## Locating the share of Zr replaced by Ta at which ZrC (rock salt) attains a target mean nearest-neighbour distance

The question addressed is which share of Zr replaced by Ta brings the mean nearest-neighbour distance of ZrC (rock salt) to 2.266 Å, within 0.006 Å. Answers are obtained from PBEsol calculations carried out in the unnamed code. Within this study, a crystal can be evaluated at 0, 25, 50, 75 and 100 % only.

The first run, at 25 %, gives 2.302 Å. The result lies above the target. To establish which way to proceed, the calculation is repeated at 50 %, with the result 2.262 Å. The run at 50 % gives 2.262 Å, which lies within the tolerance. The search thus ends after two runs.